**Setting the density of HfSe2 (CdI2 type) by biaxial strain in the (0001) plane**

For HfSe2 (CdI2 type), the biaxial strain in the (0001) plane is sought that brings the density to 7.572 g/cm³, within 0.020 g/cm³, using r2SCAN+rVV10 calculations in VASP. The accessible settings are limited to -1.5, -0.75, 0, +0.75 and +1.5 %.

A first calculation at 0 % returns 7.392 g/cm³. The current value is too low, and stretching a crystal usually lowers its density. This points to -0.75 % as the next setting. It gives 7.476 g/cm³. A straight line through the last two runs reaches the target at about -1.61 %. The nearest available setting, -1.5 %, gives 7.566 g/cm³. The value falls within the tolerance, and no further runs are needed.